**Crystals of space group P4/mmm that contain palladium: search for a prescribed density of states near the Fermi level**

Calculations with PBE in SIESTA 5.4.2 are carried out on 12 crystals of space group P4/mmm that contain palladium, one at a time, to find one with a density of states near the Fermi level of 0.751 states/eV per atom, within 0.040 states/eV per atom. The following table gives the volume per atom of each candidate, taken from previous calculations.

```
candidate	volume per atom (Å³)
MnNi6Pd	11.766
Ti3Pd5	15.656
Fe3Pd2Pt	13.933
FeNi5PdRe	12.115
Mg2ZnPd	16.950
MnFePd2	14.540
Mn2ZnPd	14.712
CoPdSi2	12.606
FeCoNi5Pd	11.658
Cu2AgPd	14.241
Mg2AgPd	17.538
CdPd5As	16.663
```

The selection of candidates is guided by earlier results for crystals of space group P4/mmm that contain palladium, in which a larger volume per atom mostly goes with a lower density of states near the Fermi level.

1. The first calculation is carried out for MnFePd2 and yields a density of states near the Fermi level of 1.055 states/eV per atom.
2. The target has been exceeded, which calls for a larger volume per atom. The next candidate is Ti3Pd5, with 15.656 Å³, and the result is 0.733 states/eV per atom.

This is the crystal that was sought, and the search concludes here.